# Finding the biaxial strain in the (001) plane that gives KNa2Sb (Heusler) a target band gap

The question is at which biaxial strain in the (001) plane the band gap of KNa2Sb (Heusler) reaches 0.803 eV, within 0.008 eV. I answered it with PBEsol calculations in VASP. My runs are limited to -1.6, -0.8, 0, +0.8 and +1.6 %, with nothing in between.

My first run was at 0 %, which gives 0.775 eV. That is too low, and one run doesn't tell me which way to go, so I made a second run at −0.8 %. It gives 0.799 eV. That is within the tolerance, so I stopped there.